The task: find, among 13 crystals of three elements, one with a heat capacity at 300 K of 23.96 J/(K·mol of atoms), to within 0.20 J/(K·mol of atoms). Each candidate is calculated separately with PBEsol in VASP 6.6.1.

Here is the mean nearest-neighbour distance for each candidate, taken from earlier calculations.

```
candidate     structure  mean nearest-neighbour distance (Å)
Zn2TeS            P-4m2                                 2.43
MgAuSb     half-Heusler                                 2.79
LiIn2Pt         Heusler                                 2.82
Y2ZnCu          Heusler                                 3.01
Ti2PtW           P4/mmm                                 2.70
Li2AgSn           F-43m                                 2.81
LuPd2Si2         I4/mmm                                 2.50
K4Br3Cl           Pm-3m                                 3.24
NaLi7Se4          P-43m                                 2.60
CdSnO3              R-3                                 2.09
Al3P2N             P3m1                                 2.13
Zn4SeS3           P-43m                                 2.34
MgHf2B6            R-3m                                 2.02
```

For crystals of three elements, a larger mean nearest-neighbour distance mostly means a higher heat capacity at 300 K. We use this to choose the next candidate.

The first candidate is Zn2TeS. Its heat capacity at 300 K comes out at 23.58 J/(K·mol of atoms).

Below the target. Next candidate: LuPd2Si2, with a larger mean nearest-neighbour distance of 2.50 Å. Result: 23.49 J/(K·mol of atoms).

LuPd2Si2 breaks the rule of thumb. Its result moved away from the target. Clearly mean nearest-neighbour distance is not the only factor. We go on. Since the result is too low, we choose a crystal with a larger mean nearest-neighbour distance. This is NaLi7Se4, at 2.60 Å. Its result is 22.79 J/(K·mol of atoms).

This is further from the target, not closer. So mean nearest-neighbour distance does not explain everything. The search continues after NaLi7Se4. Since the result is too low, we choose a crystal with a larger mean nearest-neighbour distance. This is MgAuSb, at 2.79 Å. Its result is 24.64 J/(K·mol of atoms).

From a straight line through the two most recent points, a mean nearest-neighbour distance of about 2.72 Å is expected to meet the target. Among those left, Ti2PtW (2.70 Å) is nearest, and its result is 23.96 J/(K·mol of atoms).

This is the crystal we wanted. It took five runs.